The aim is to find the biaxial strain in the (001) plane at which MgZnO2 (C2/m) has a volume per atom of 9.289 Å³, within 0.030 Å³. Method: rigid-ion Morse in LAMMPS. Calculations can be done at -1.5, 0, +1.5 and +3 % and at no other setting.

Starting at +3 % gives 9.669 Å³. +1.5 % comes next, because stretching a crystal usually gives it more volume and the value so far is too high. It gives 9.474 Å³. A straight line through the last two runs reaches the target at about +0.1 %. The nearest available setting is 0 %, which gives 9.287 Å³. Close enough to the target. Search finished after three runs.